### Search over the pressure for a target minimum direct gap of Sr2HfSnO6 (P4/mmm)

We searched for the pressure that brought the minimum direct gap of Sr2HfSnO6 (P4/mmm) to 3.36 eV, within 0.03 eV, using PBEsol calculations performed with VASP. The grid of settings comprised 0, 2.5, 5, 7.5 and 10 GPa only.

The first run, at 0 GPa, gave 3.06 eV. A value that was too low came from the first run, which used an extreme setting. The remaining settings all lay on one side, so 2.5 GPa was taken next, with a result of 3.21 eV. A linear estimate from the last two runs placed the target near 5.0 GPa, so the next run was made at 5 GPa, the closest available setting. It gave 3.36 eV. This agreed with the target of 3.36 eV within the tolerance, and no more runs were needed after three runs.

The following table summarizes every run carried out for this section, in chronological order.

| pressure (GPa) | minimum direct gap (eV) |
|---|---|
| 0 | 3.06 |
| 2.5 | 3.21 |
| 5 | 3.36 |